Here I look among 9 crystals of four elements for one with a Fermi velocity of 4.06 ×10⁵ m/s within 0.07 ×10⁵ m/s, calculating each candidate in turn with PBEsol+D3(BJ) in GPAW 26.7.0. I took the crystal structures from earlier relaxations with PBE+D3(BJ).

The mean atomic mass of each candidate is already known and listed below.

```
candidate,structure,mean atomic mass (u)
InBiNF,P3m1,89.20
AuBiPF,P3m1,113.98
CuBiNF,P3m1,76.38
GaCuAsCl,R3m,60.91
InCuAsCl,R3m,72.18
AgBiNF,P3m1,87.46
AuBiNF,P3m1,109.74
AuSbPF,P3m1,92.18
AuAsPF,P3m1,80.47
```

Earlier results for crystals of four elements show that those with a higher mean atomic mass mostly have a higher Fermi velocity. I use this to choose the next candidate.

First I calculate AuBiNF: 5.61 ×10⁵ m/s.

The value is too high, so the next candidate is InBiNF, with a lower mean atomic mass of 89.20 u. It yields 10.51 ×10⁵ m/s.

The result for InBiNF moved away from the target, against the rule of thumb. So the mean atomic mass is not all that counts, and I continue the search. To bring the value down I need a lower mean atomic mass, so I calculate GaCuAsCl (60.91 u) and find 3.98 ×10⁵ m/s.

Too low. I move to a higher mean atomic mass and choose CuBiNF (76.38 u), which gives 4.06 ×10⁵ m/s.

The result is within the tolerance, so this is the crystal I wanted.